Task: among 8 films with (110) faces that contain nitrogen, find one with a surface energy of 3.14 J/m², within 0.08 J/m². Method: PBEsol. Program: VASP. One candidate per run. The mean nearest-neighbour distance of every candidate is known from earlier calculations:

```json
[
  {"candidate": "SiN2(110)", "crystal structure": "Pa-3", "film": "9.4 Å", "mean nearest-neighbour distance (Å)": 1.59},
  {"candidate": "ZrN(110)", "crystal structure": "rock salt", "film": "6.4 Å", "mean nearest-neighbour distance (Å)": 2.17},
  {"candidate": "ZrHf2CN2(110)", "crystal structure": "I4mm", "film": "9.1 Å", "mean nearest-neighbour distance (Å)": 2.18},
  {"candidate": "V2N(110)", "crystal structure": "I4_1/amd", "film": "7.0 Å", "mean nearest-neighbour distance (Å)": 1.90},
  {"candidate": "Sc3Ga2N5(110)", "crystal structure": "I4/mmm", "film": "8.8 Å", "mean nearest-neighbour distance (Å)": 2.12},
  {"candidate": "CeHfN2(110)", "crystal structure": "P4/mmm", "film": "9.5 Å", "mean nearest-neighbour distance (Å)": 2.27},
  {"candidate": "TiNbCN(110)", "crystal structure": "P4/mmm", "film": "6.5 Å", "mean nearest-neighbour distance (Å)": 2.10},
  {"candidate": "BN(110)", "crystal structure": "zinc blende", "film": "8.9 Å", "mean nearest-neighbour distance (Å)": 1.52}
]
```

The choice uses a trend seen before in films with (110) faces that contain nitrogen. Crystals of this kind with a larger mean nearest-neighbour distance mostly have a lower surface energy.

The first candidate, CeHfN2(110), gives 0.98 J/m².

The result is too low. Next is a crystal with a smaller mean nearest-neighbour distance: V2N(110), with 1.90 Å. It gives 3.09 J/m².

It meets the target of 3.14 J/m² within the tolerance. The search stops after two runs.